Matching a wanted heat capacity at 300 K within crystals of three elements: a computational search

Which of 10 crystals of three elements has a heat capacity at 300 K of 24.84 J/(K·mol of atoms), within 0.30 J/(K·mol of atoms)? We calculate the heat capacity at 300 K one candidate at a time with PBEsol in VASP 6.6.1. The table below lists the volume per atom for every candidate, taken from earlier calculations.

| candidate | structure | volume per atom (Å³) |
|---|---|---|
| Hf2TiN3 | P-3m1 | 10.70 |
| Ga3AsN2 | I-4m2 | 14.55 |
| In3SbAs2 | I-4m2 | 30.33 |
| HfTi3N4 | Pm-3m | 9.92 |
| Ca2FeH6 | Fm-3m | 9.25 |
| PtSnO4 | P2/m | 11.47 |
| Ga2SbP | I-42d | 23.88 |
| La2BiSb | P4/mmm | 34.37 |
| CuPtSb2 | P-3m1 | 19.84 |
| Cd2TeSe | I-42d | 31.10 |

Since earlier results for crystals of three elements mostly pair a larger volume per atom with a higher heat capacity at 300 K, we choose candidates accordingly.

The first candidate is Cd2TeSe, with a heat capacity at 300 K of 24.26 J/(K·mol of atoms).

The value is too low, and La2BiSb, having a larger volume per atom of 34.37 Å³, is therefore examined. It gives 24.79 J/(K·mol of atoms).

With this result the crystal meets the target of 24.84 J/(K·mol of atoms), and we stop after two runs.